**Crystals that contain carbon: looking for a chosen maximum zone-centre phonon frequency without LO shift**

I look for a maximum zone-centre phonon frequency without LO shift of 339 cm⁻¹, within 8 cm⁻¹, among 13 crystals that contain carbon. The calculations are done with PET-OMat-S in UPET 0.3.1, one crystal at a time.

I start from the volume per atom of the candidates, which is known from earlier calculations:

```
candidate          volume per atom (Å³)
Nb3Mo3CN5 (P4mm)                 10.584
GePbC2 (P-4m2)                   15.267
Y2MgC2 (P-6m2)                   18.463
NbSbC2 (P6_3mc)                  19.938
Ta2VC3 (I4/mmm)                  10.645
Ti8Ge7C (F-43m)                  22.325
PtSnPb4C4 (P3m1)                 20.203
Zr8Al4CN3 (P-3m1)                16.779
Gd3SbC (Pm-3m)                   24.053
HfWMoC2 (R3m)                    12.722
TaNbMoC3 (Imm2)                  11.055
Hf3V2CN4 (R-3m)                  10.676
Hf3CN2 (P-3m1)                   11.973
```

Earlier results tell me that, for crystals that contain carbon, the maximum zone-centre phonon frequency without LO shift mostly goes down when the volume per atom goes up. This guides which candidate I try next. My first choice is GePbC2, with a result of 617 cm⁻¹. Too high, then. I move to Gd3SbC, whose volume per atom is larger at 24.053 Å³, and get 339 cm⁻¹. This is near enough to 339 cm⁻¹, and I take this crystal as the one sought.